Worked solution: matching the minimum direct gap of NaBr (rock salt) by choice of thickness of a film with (001) faces

Problem: at which thickness of a film with (001) faces does the minimum direct gap of NaBr (rock salt) reach 4.38 eV, within 0.01 eV? I answer this with PBEsol calculations in GPAW. Only the following settings can be computed: 5.9, 8.9, 11.8 and 14.8 Å.

I start at 14.8 Å, which gives 4.19 eV.

I began with the setting at the end of the range. The value there is too low, so the remaining candidates all lie on one side, and I continue with 11.8 Å, which gives 4.23 eV.

The direction was right, the step too small, so I try 5.9 Å further on, which gives 4.38 eV.

I am now within the tolerance of the target and stop after three runs.

All runs from the steps above are listed below in the order I made them.

| thickness (Å) | minimum direct gap (eV) |
|---|---|
| 14.8 | 4.19 |
| 11.8 | 4.23 |
| 5.9 | 4.38 |